Calculations with rev-vdW-DF2 in VASP 6.6.1 determine at which pressure the lattice parameter c of AlB5N6 (Amm2) reaches 13.7650 Å, to within 0.0020 Å. The accessible settings are limited to 0, 1, 2 and 4 GPa.

A first calculation at 0 GPa returns 13.7713 Å.

The value so far is too high. Since pressure usually shortens the lattice parameters, the next run uses 1 GPa, which gives 13.7605 Å. No available setting reaches 13.7650 Å within tolerance. The target lies between the results for 0 GPa and 1 GPa, and 1 GPa is the closer, at 13.7605 Å. A linear estimate places the target at about 0.6 GPa.